# Searching films that contain oxygen for a target ionisation energy

The search is for a crystal among 13 films that contain oxygen whose ionisation energy is 5.72 eV, within 0.10 eV. Candidates are calculated one at a time with PBE in Quantum ESPRESSO. From earlier calculations, the mean nearest-neighbour distances of the candidates are as follows.

| candidate | crystal structure | film | mean nearest-neighbour distance (Å) |
|---|---|---|---|
| La2TeO2(101) | I4/mmm | 3.9 Å | 2.442 |
| LaNbO4(001) | I4_1/a | 11.7 Å | 1.965 |
| ZrO2(100) | P4_2/nmc | 16.3 Å | 2.060 |
| TiSnO4(100) | I-4m2 | 3.9 Å | 1.914 |
| TiSiO4(100) | Pmn2_1 | 5.7 Å | 1.706 |
| LaGaO3(11-20) | R-3c | 5.6 Å | 2.022 |
| HfGeO4(010) | Cmmm | 13.4 Å | 1.944 |
| NaYO2(11-20) | R-3m | 3.4 Å | 2.118 |
| Y2O3(010) | Pbcn | 8.7 Å | 2.198 |
| MgZn4CdO6(010) | Cm | 5.0 Å | 1.930 |
| GaBiO3(001) | C2/m | 13.8 Å | 2.049 |
| MgSiO3(100) | C2/m | 15.6 Å | 1.786 |
| ZnBeO2(110) | I-42d | 7.6 Å | 1.691 |

The choice of candidates rests on earlier results for films that contain oxygen: in these, a larger mean nearest-neighbour distance usually comes with a lower ionisation energy.

1. La2TeO2(101) is taken first, with a result of 3.42 eV.
2. The result is too low. The next candidate therefore has a smaller mean nearest-neighbour distance: ZrO2(100), at 2.060 Å, which gives 5.67 eV.

With this result the search is complete after two runs, and this crystal is the one sought.